To find the crystal among 11 crystals that contain indium whose maximum zone-centre phonon frequency without LO shift is 468.46 cm⁻¹, within 10.00 cm⁻¹, the candidates were calculated one by one with MACE at the MACE-MPA-0 level. From earlier calculations, the volume per atom is available for every candidate, as shown in the following table.

| candidate | volume per atom (Å³) |
|---|---|
| In4B2Sb3As3 (C2) | 26.02 |
| Al3InS6 (Cm) | 20.58 |
| ScAl2InS6 (R3) | 19.64 |
| InB2PN2 (P3m1) | 10.94 |
| Ti4AlInN2 (P-6m2) | 13.88 |
| In8AsP7 (R3) | 24.81 |
| AlIn4SbP4 (I-4) | 26.70 |
| Mg3GaInO6 (R3m) | 12.20 |
| InSb3Se2O4 (Amm2) | 17.12 |
| AlInP2 (P-4m2) | 23.49 |
| GaIn5As5P (P3m1) | 28.31 |

Among crystals that contain indium, previous results suggest that when the volume per atom is larger, the maximum zone-centre phonon frequency without LO shift is mostly lower, so this relation was used to select candidates.

1. The first calculation was done for Mg3GaInO6, and the result is 607.28 cm⁻¹.
2. The value is above the target, so the search moves to a candidate with a larger volume per atom. This is Ti4AlInN2, whose volume per atom is 13.88 Å³, and it gives 512.61 cm⁻¹.
3. The result is too high, which points to a larger volume per atom. The next candidate is therefore InSb3Se2O4, with a volume per atom of 17.12 Å³, and it gives 473.96 cm⁻¹.

That is within the tolerance, which identifies this crystal as the one being searched for.